# Searching crystals that contain carbon for a target formation energy

Which of 11 crystals that contain carbon has a formation energy of 0.798 eV/atom, within 0.070 eV/atom? The formation energy is calculated with PET-OMAD-S in UPET, one candidate at a time.

Earlier calculations give the mean nearest-neighbour distance for every candidate, as listed below.

| candidate | mean nearest-neighbour distance (Å) |
|---|---|
| ZrTi2C (P6_3/mmc) | 2.336 |
| Zr2HfSiC4 (P3m1) | 2.055 |
| Ge3C (Pmn2_1) | 2.018 |
| GeC3 (P-4m2) | 1.717 |
| NbC (NiAs type) | 2.222 |
| ZrC (P6_3mc) | 2.212 |
| Hf4Nb2CN5 (P-3m1) | 2.217 |
| B3P2C6N (P1) | 1.636 |
| Ti3C2N (Immm) | 2.125 |
| SiC (zinc blende) | 1.887 |
| CsSc2AsC (P4mm) | 2.550 |

Earlier data on crystals that contain carbon show a tendency that helps here. Those with a larger mean nearest-neighbour distance mostly have a lower formation energy, and the next candidate is chosen accordingly. The first candidate is CsSc2AsC, with a formation energy of −0.448 eV/atom. The value is too low. A smaller mean nearest-neighbour distance should help, so Zr2HfSiC4 (2.055 Å) is next. Its result is −0.116 eV/atom. The result falls short, and the next choice is GeC3, whose mean nearest-neighbour distance of 1.717 Å is smaller. It yields 0.798 eV/atom. This crystal meets the target of 0.798 eV/atom, and the search stops after three runs.